This section determines the pressure that brings the mean nearest-neighbour distance of ReMoSe2S2 (P3m1) to 2.4235 Å, to within 0.0007 Å, using PBE+D3(BJ) as implemented in GPAW 26.7.0. Calculations are available only at the settings 0, 1.5, 3 and 4.5 GPa.

The search begins at 3 GPa, where the result is 2.4278 Å.

At this stage the value was too high. It is known that pressure usually brings the atoms closer together. The search therefore turned to 4.5 GPa, and the result was 2.4236 Å. Since this value is within the tolerance of the target value, no further runs are needed.